Which pressure brings the lattice parameter c of HfAu2 (I4/mmm) to a set value?

We look for the pressure that brings the lattice parameter c of HfAu2 (I4/mmm) to 8.629 Å, with a tolerance of 0.004 Å. Each run uses PBEsol in VASP 6.6.1. You can run the calculation only at 0, 2, 4 and 8 GPa.

At 0 GPa, the first calculation yields 8.651 Å. The current value is too high. From physics we know that pressure usually shortens the lattice parameters, so 2 GPa is the sensible next choice. It yields 8.630 Å. That meets the target within the tolerance. The search ends here, after two runs.